This section determines the share of Hf replaced by Ti that brings the lattice parameter c of HfSe2 (P2_1/c) to 6.6323 Å, to within 0.0070 Å, using r2SCAN as implemented in the unnamed plane-wave code. Calculations are available only at the settings 0, 25, 50, 75 and 100 %.

The first run, at 50 %, gives 6.5694 Å. Since the result is too low and its dependence on the setting is not yet known, a second calculation is made at 75 %, giving 6.5289 Å.

From the last two runs, a linear estimate puts the target at roughly 11 %. At 0 %, the nearest setting available, the result is 6.6329 Å. Since this value is within the tolerance of the target value, no further runs are needed.